Task: find the pressure at which the density of Sb (Pm-3m) reaches 7.23 g/cm³ within 0.04 g/cm³, using PBEsol calculations in VASP. Runs are possible only at 0, 2, 4, 6 and 8 GPa.

Start at 0 GPa, which gives 7.03 g/cm³. Because pressure raises the density, a value that is too low calls for 2 GPa. Result: 7.25 g/cm³. This lies within the tolerance. Done after two runs.